Task: find which of 10 copper-doped crystals has a substitution energy of 2.7 eV, within 0.1 eV. Substitution energy calculated one candidate at a time with r2SCAN in the unnamed code.

Distance to the site's neighbours for each candidate, from earlier calculations:

```
candidate	crystal structure	defect	mean distance to neighbours (Å)
SiC	zinc blende	Cu-doped, cell of 54 atoms	2.00
MnZnNi6	P4/mmm	Cu-doped, cell of 32 atoms	2.48
Al3Ni2	P-3m1	Cu-doped, cell of 45 atoms	2.56
KZnF3	cubic perovskite	Cu-doped, cell of 40 atoms	2.02
Pt5Rh	P4/mmm	Cu-doped, cell of 54 atoms	2.72
Ga5Ni	I4/mcm	Cu-doped, cell of 24 atoms	2.61
LaAu	Cmcm	Cu-doped, −0.5% biaxial strain in the (001) plane, cell of 24 atoms	3.13
Al4Ag3	I4/mmm	Cu-doped, cell of 35 atoms	2.86
ZnCdTeSe	Cm	Cu-doped, cell of 24 atoms	2.53
Co3NiSi8	I4/mmm	Cu-doped, cell of 48 atoms	2.37
```

Previous results for copper-doped crystals: larger distance to the site's neighbours, mostly lower substitution energy. Used to order the candidates.

First candidate: Cu-doped LaAu. Substitution energy: 1.5 eV. To bring the result up, Cu-doped Al4Ag3 is calculated next, with a smaller distance to the site's neighbours of 2.86 Å. It gives 0.4 eV. Cu-doped Al4Ag3 moved the result away from the target, against the rule of thumb. Distance to the site's neighbours does not decide alone. Search continues. To bring the result up, Cu-doped Co3NiSi8 is calculated next, with a smaller distance to the site's neighbours of 2.37 Å. It gives 1.4 eV. Below target, so smaller distance to the site's neighbours next: Cu-doped KZnF3, distance to the site's neighbours 2.02 Å, gives 2.7 eV. This crystal fits. No further candidates checked.